## Crystals of three elements selected by their maximum zone-centre phonon frequency without LO shift

One by one, 12 crystals of three elements are calculated with MACE-MPA-0 in MACE 0.3.16, with the goal of finding a maximum zone-centre phonon frequency without LO shift of 134 cm⁻¹ within 20 cm⁻¹. Earlier calculations provide the volume per atom for all of the candidates, summarised in the table that follows.

| candidate | volume per atom (Å³) |
|---|---|
| ZrHf5N6 (P-6m2) | 11.77 |
| HfSiO4 (Cmmm) | 10.19 |
| CdAuSn8 (C222) | 27.15 |
| Nb2AsP (Cc) | 16.45 |
| YIn2N3 (Immm) | 13.64 |
| MnCrTe2 (Imm2) | 23.38 |
| In6AsP5 (Cm) | 26.97 |
| InNi2Ge (Heusler) | 14.52 |
| FeTeS (P2_1/c) | 16.50 |
| CuSnO3 (C2/m) | 13.38 |
| ScCrO3 (R32) | 11.14 |
| ZrTiSi2 (Pmc2_1) | 16.36 |

For crystals of three elements, earlier results indicate that the maximum zone-centre phonon frequency without LO shift is mostly lower where the volume per atom is larger. This relation helps in choosing which candidate to try. A first calculation on FeTeS yields 346 cm⁻¹. Since the value is too high, we move to a crystal with a larger volume per atom, namely MnCrTe2 at 23.38 Å³. Its result is 179 cm⁻¹. A straight line through the last two results puts the target at a volume per atom of about 25.23 Å³. Among the remaining candidates, In6AsP5 comes nearest, at 26.97 Å³, and it gives 406 cm⁻¹. The result for In6AsP5 moved away from the target, against the rule of thumb, so the volume per atom is evidently not all that matters. The search continues. Being above the target, this result leads us to CdAuSn8, which has a larger volume per atom of 27.15 Å³. The calculation returns 124 cm⁻¹. Since this result falls within the tolerance, this is the crystal that was sought, found after four runs.